The exercise asked at which biaxial strain in the (010) plane the band gap of ScAlN2 (C2/m) reached 0.679 eV, within 0.006 eV. Calculations with LDA in GPAW 26.7.0 were used to answer it. The calculations started from structures that had been relaxed with PBEsol. Runs could be carried out only at -1.6, -0.8, 0, +0.8 and +1.6 %, so the search was restricted to these settings.

At -1.6 %, the first calculation gave 0.568 eV.
With the first run at the end of the available range and its result too low, every remaining candidate lay on one side. We took -0.8 % next and obtained 0.619 eV.
Treating the last two results as lying on a straight line gave an estimate of about +0.14 %, so the next run was made at 0 %, yielding 0.655 eV.
Drawing a straight line through the last two results, we estimated the target at about +0.53 %. We ran at +0.8 %, the nearest available setting, and obtained 0.678 eV.
With the result inside the tolerance around the target of 0.679 eV, the search finished after four runs.